The target is a change in volume per atom of 1.192 %, within 0.200 %, among 16 cadmium-doped crystals. Each candidate's change in volume per atom is calculated in turn with PBE in VASP 6.6.1.

Previous calculations provide the distance to the site's neighbours for all candidates, as follows:

| candidate | crystal structure | defect | mean distance to neighbours (Å) |
|---|---|---|---|
| ZnSnAsP | Pmm2 | Cd-doped, cell of 32 atoms | 2.599 |
| Al2Ga2GeO8 | C2/m | Cd-doped, cell of 26 atoms | 2.221 |
| LuF3 | P-3m1 | Cd-doped, +1.2% biaxial strain in the (0001) plane, cell of 36 atoms | 2.354 |
| LaYAlGaO6 | R3 | Cd-doped, cell of 40 atoms | 2.199 |
| InAlSb2 | R3m | Cd-doped, cell of 28 atoms | 2.802 |
| RbAlF4 | P4/mbm | Cd-doped, cell of 24 atoms | 2.179 |
| Al2In3Sb4As | Cm | Cd-doped, cell of 30 atoms | 2.790 |
| Na2HgO2 | I4/mmm | Cd-doped, cell of 25 atoms | 2.357 |
| In2AsP | Cm | Cd-doped, cell of 24 atoms | 2.615 |
| Al2NiCu | P4/mmm | Cd-doped, cell of 32 atoms | 2.819 |
| AlIn5Sb6 | Cm | Cd-doped, cell of 24 atoms | 2.831 |
| Al3Ga2InSb6 | P3m1 | Cd-doped, cell of 36 atoms | 2.813 |
| GaIn3O6 | R3 | Cd-doped, cell of 40 atoms | 2.271 |
| GaP | zinc blende | Cd-doped, cell of 32 atoms | 2.520 |
| GaInAsP | Pmm2 | Cd-doped, cell of 32 atoms | 2.593 |
| Na2TaNbO6 | R3 | Cd-doped, cell of 30 atoms | 2.513 |

Earlier results for cadmium-doped crystals show that those with a larger distance to the site's neighbours mostly have a smaller change in volume per atom. I used this to choose the candidates.

The search begins with Cd-doped Al2Ga2GeO8, whose change in volume per atom is 4.751 %. Since the value is too high, the next choice is Cd-doped GaP, whose distance to the site's neighbours is larger at 2.520 Å. The result is 1.279 %. So this crystal is the one that was wanted, and no further candidates need to be checked.